## Dependence of the density of Zn2TeSe (R3m) on biaxial strain in the (0001) plane

At which biaxial strain in the (0001) plane does Zn2TeSe (R3m) attain a density of 5.471 g/cm³, to within 0.007 g/cm³? This was determined from PBEsol calculations performed with VASP 6.6.1. Calculations are available only at the following settings: 0, +0.5, +1 and +1.5 %.

We began at +1.5 %, which yields 5.455 g/cm³. It is known that stretching a crystal usually lowers its density. As the value so far was too low, the search moved to +0.5 %, where the result was 5.530 g/cm³. Because the target lies between the values at +0.5 % and +1.5 %, an intermediate setting, +1 %, was tried. It gives 5.492 g/cm³. The search ends without a setting that meets the tolerance. The target of 5.471 g/cm³ falls between the results obtained at +1 % and +1.5 %, which are adjacent among the available settings. The nearest value, 5.455 g/cm³, belongs to +1.5 %. A straight line between the two results would reach the target at about +1.28 %.